The task is to find the share of O replaced by Br that brings the lattice parameter b of TaWO4 (Cmmm) to 7.0906 Å, within 0.0070 Å. Each run is a calculation with PBE in the unnamed code. The calculations are limited to the settings 0, 3.12, 6.25 and 12.5 %.

The first run is at 6.25 %. It gives 6.9897 Å. That is too low. A single point does not show the trend. A run at 12.5 % gives 6.9201 Å. Going that way made things worse. So we go the other way, to 0 %, and obtain 7.0948 Å. The value matches the target within the tolerance. The search is complete after three runs.